Using the share of Ni replaced by Pt to reach a target mean nearest-neighbour distance for Ni (fcc)

Suppose we need the mean nearest-neighbour distance of Ni (fcc) to be 2.8249 Å, to within 0.0200 Å. At which share of Ni replaced by Pt does that happen? Calculations with SevenNet-0 in SevenNet 0.13.0 can tell us. For this question, the allowed settings are 0, 25, 50, 75 and 100 %. A run at any other setting is not possible.

As a first run, we take 25 %. This gives 2.5797 Å. Since the result is too low and a single run cannot show the direction, we try 0 % next, which gives 2.4781 Å. Using a straight line through the two latest results, the estimate is about 85 %. The closest setting we can use is 75 %, and it yields 2.7410 Å. Next, we draw a straight line through the last two points. It meets the target near 99 %, so we run at 100 %, the closest setting, and get 2.8136 Å. Since this lies within the tolerance, no further runs are needed.